# Finding the pressure that gives BaNaAgSnSe4 (C2) the wanted density

Using PBE in the unnamed plane-wave code, we look for the pressure at which the density of BaNaAgSnSe4 (C2) equals 5.30 g/cm³ to within 0.05 g/cm³. Keep in mind that calculations are available only at 0, 1, 2 and 4 GPa, so the answer has to be one of these settings.

The first run, at 0 GPa, gives 4.87 g/cm³.

So far the result is too low. Recall that pressure raises the density. Following that, we try 1 GPa next and obtain 5.04 g/cm³.

From the last two runs, a linear estimate gives roughly 2.5 GPa. The closest available choice is 2 GPa, where we find 5.18 g/cm³.

Not far enough yet. A run further along, at 4 GPa, yields 5.45 g/cm³.

Between 2 GPa and 4 GPa there is no further setting to try, and neither of them is within the tolerance of the target, which lies between their results. The best we can report is 2 GPa, giving 5.18 g/cm³. If we draw a straight line between the two results, it crosses 5.30 g/cm³ near 2.9 GPa.

The following table gathers every run from the steps above, in the order they were made.

| pressure (GPa) | density (g/cm³) |
|---|---|
| 0 | 4.87 |
| 1 | 5.04 |
| 2 | 5.18 |
| 4 | 5.45 |